Target maximum zone-centre phonon frequency without LO shift within crystals of three elements

Target: a maximum zone-centre phonon frequency without LO shift of 441 cm⁻¹ within 10 cm⁻¹, among 11 crystals of three elements. Each candidate is calculated in turn with PET-OMAD-S in UPET.

Earlier calculations give the volume per atom of each candidate:

| candidate | structure | volume per atom (Å³) |
|---|---|---|
| NbCu3Se4 | P-43m | 21.8 |
| YCdPb | half-Heusler | 27.9 |
| Al3As2P | Imm2 | 22.0 |
| Al3InAs4 | P-43m | 24.1 |
| LiGaGe | half-Heusler | 17.5 |
| Al3Cu2Ir | P4/mmm | 13.1 |
| LiYS2 | R-3m | 19.6 |
| Hf3Nb3C4 | P3m1 | 14.0 |
| WSiGe | Pmc2_1 | 14.8 |
| NbSi3C4 | P3m1 | 11.3 |
| Si6GeSn | R3m | 21.9 |

Among crystals of three elements, those with a larger volume per atom have mostly had a lower maximum zone-centre phonon frequency without LO shift in earlier results, which guides the search.

LiYS2 first. Its maximum zone-centre phonon frequency without LO shift comes out as 304 cm⁻¹.

Since the target is undershot, the next candidate is WSiGe, whose volume per atom is smaller at 14.8 Å³, and it returns 435 cm⁻¹.

Match found after two runs: this crystal meets 441 cm⁻¹ within tolerance.